Finding the pressure that gives CsF (rock salt) a target effective hole mass

The question here is which pressure brings the effective hole mass of CsF (rock salt) to 2.146 mₑ within 0.020 mₑ, and we address it with PBE in PySCF. The calculations start from structures that had already been relaxed with PBEsol. Because the runs could be performed only at 0, 1, 2 and 3 GPa, the search for the wanted value is restricted to these settings.

The first run, at 3 GPa, gives 1.713 mₑ.

With the first run at a limit of the range and its value too low, the search could move in one direction only. It turned next to 1 GPa, and the result was 1.969 mₑ.

The straight line through the two latest points crosses the target at about −0.4 GPa, and the nearest available setting, 0 GPa, yields 2.149 mₑ.

This meets the target of 2.146 mₑ within the tolerance, and the search stops.